## Finding the share of Se replaced by S that gives Cd3HgSe4 (Pm) the wanted mean nearest-neighbour distance

For Cd3HgSe4 (Pm), the mean nearest-neighbour distance should come to 2.57 Å, within 0.01 Å, and the task is to find the share of Se replaced by S that does this. Calculations are made with PBE in VASP 6.6.1. The setup allows runs at 0, 25, 50, 75 and 100 %, with no settings in between or beyond these.

At 50 % the result is 2.61 Å. Too high so far. Since a single run gives no direction, a second one follows at 25 %, with 2.63 Å. Linearly, the last two runs point to about 100 %. The run at 100 %, as close as the settings allow, gives 2.57 Å. This lies within the tolerance of the target, so the search ends here.

Below is the full list of these runs, in the order in which they were run.

```
share replaced (%)	mean nearest-neighbour distance (Å)
50	2.61
25	2.63
100	2.57
```